## Search among crystals of the ReO3 type for a target lattice parameter a

The aim was to find, among 16 crystals of the ReO3 type, one whose lattice parameter a is 4.7202 Å to within 0.0700 Å. I used PBEsol in VASP 6.6.1 and calculated one candidate at a time.

Below, each candidate is listed with its known mean atomic mass.

| candidate | mean atomic mass (u) |
|---|---|
| FeCl3 | 40.5 |
| MoSe3 | 83.2 |
| WS3 | 70.0 |
| ReO3 | 58.6 |
| WO3 | 58.0 |
| YH3 | 23.0 |
| CoH3 | 15.5 |
| LuF3 | 58.0 |
| BiH3 | 53.0 |
| Au3N | 151.2 |
| MoS3 | 48.0 |
| AlF3 | 21.0 |
| InF3 | 43.0 |
| BH3 | 3.5 |
| TcO3 | 36.2 |
| YBr3 | 82.2 |

Among crystals of the ReO3 type, earlier results show that those with a higher mean atomic mass mostly have a larger lattice parameter a. I used this to guide the choice.

For the first candidate, TcO3, the lattice parameter a is 3.7199 Å. The result lies below the target, so the next candidate was MoSe3, with a higher mean atomic mass of 83.2 u. Its result is 4.8871 Å. A straight line through the last two results puts the target at a mean atomic mass of about 76.5 u. Of the remaining candidates, YBr3 comes closest (82.2 u), and it gives 5.5100 Å. Here the result for YBr3 went against the rule of thumb, away from the target. Since the mean atomic mass does not settle it, the search continues. Since the result is too high, the next candidate has a lower mean atomic mass. I chose FeCl3 (40.5 u), which gives 4.6724 Å. This is the crystal sought, with a value that matches 4.7202 Å within the tolerance.